Calculations with HSE06+D3 in VASP are run on 15 crystals that contain selenium in turn. The aim is a maximum zone-centre phonon frequency without LO shift of 236.84 cm⁻¹. The tolerance is 10.00 cm⁻¹.

Each candidate has a volume per atom from earlier calculations. These values are collected in the following table.

```
candidate  structure  volume per atom (Å³)
MoSe2       P6_3/mmc                  20.1
HfSe2      CdI2 type                  25.5
Al2Cd2Se5      P-3m1                  24.5
Sb2Se3          Pnma                  27.6
GaSe             R3m                  25.0
MgGa2Se4        R-3m                  24.3
WSe2        P6_3/mmc                  20.2
Zr3SeS5           R3                  23.7
Zn2Al2Se5      P-3m1                  22.4
GaSe        P6_3/mmc                  25.0
Mg2Al2Se5      P-3m1                  23.2
SnSe2      CdI2 type                  26.7
Ga2TeSe        P-6m2                  27.8
H2SeC4N       P2_1/c                  12.9
Al2TeSe        P-6m2                  28.4
```

Earlier results for crystals that contain selenium show that those with a larger volume per atom mostly have a lower maximum zone-centre phonon frequency without LO shift. This guides the choice of candidates.

GaSe (R3m) is calculated first. It gives 311.20 cm⁻¹. This result is too high. The next candidate therefore has a larger volume per atom. It is HfSe2, with a volume per atom of 25.5 Å³. Its result is 228.30 cm⁻¹. This crystal is the one that was looked for. The search ends here.